## Finding a crystal with a set minimum optical phonon frequency among crystals of space group R3m that contain selenium

The aim is to find, among 11 crystals of space group R3m that contain selenium, a crystal with a minimum optical phonon frequency of 28.98 cm⁻¹, to within 5.00 cm⁻¹. Each candidate is calculated in turn with PBE+D3(BJ) in the unnamed code. The table below lists the bulk modulus of every candidate, taken from earlier calculations.

```
candidate,bulk modulus (GPa)
GaInTeSe,26
GaSe,31
MoSeS,60
BiAsTe2Se,42
GaInSe2,28
BiSbSe3,40
Al2TeSe,28
Ga2TeSe,29
ReSeS,55
InSe,27
GaInSe3,36
```

I rely on a trend from earlier results for crystals of space group R3m that contain selenium: those whose bulk modulus is higher mostly have a minimum optical phonon frequency that is higher. The search begins with BiAsTe2Se, with a minimum optical phonon frequency of 47.09 cm⁻¹. That is too high, so I turn to a crystal with a lower bulk modulus: BiSbSe3, at 40 GPa. It gives 48.60 cm⁻¹. The result of BiSbSe3 moved away from the target, against the rule of thumb, so the bulk modulus is not all that counts. We need a lower value and therefore a lower bulk modulus. The next candidate, GaInSe3 (36 GPa), yields 31.48 cm⁻¹. It matches the target of 28.98 cm⁻¹, and I stop after three runs.